**Finding the shear strain between [11-20] and [1-100] at which HC (P-3m1) attains a target band gap**

I searched for the shear strain between [11-20] and [1-100] at which the calculated band gap of HC (P-3m1) equals 3.34 eV within 0.01 eV. All runs used LDA in GPAW. Only a fixed set of settings could be run, namely 0, +1.5, +3 and +4.5 %.

At +4.5 %, the first calculation yielded 3.18 eV.

Since the first result, taken at the outermost setting, was too low, only one direction was left to explore. The next run used +1.5 % and returned 3.34 eV.

This falls within the tolerance, and the search was complete.